I ask at which biaxial strain in the (0001) plane the minimum direct gap of Al5As3P2 (R3m) reaches 2.123 eV, within 0.010 eV, and answer this with PBE calculations in VASP. The settings available to me were -1, -0.5, 0, +0.5 and +1 %, and I have no results in between.

The initial run at 0 % gives a value of 2.032 eV.

Since the result is too low and one run does not indicate the direction, I add a run at +1 %, which gives 1.928 eV.

A straight line through the last two runs reaches the target at about -0.88 %. The nearest available setting is -1 %, which gives 2.122 eV.

This is close enough to 2.123 eV to meet the tolerance, and I stopped there.